At which share of Se replaced by S does the density of ZrHf3Te4Se4 (Cm) come to 7.2 g/cm³, within 0.1 g/cm³? Calculations with PBE+D3(BJ) in VASP are used to answer this. Calculations are available only at the following settings: 0, 25, 50, 75 and 100 %.

The first setting tried is 100 %, and the value there is 6.8 g/cm³.

The first run was made at a setting at one end of the range, and its value was too low, so only settings on one side remain. The next run therefore uses 50 %, which gives 7.2 g/cm³.

That is close enough to 7.2 g/cm³, and no further runs are made. In total two runs were needed.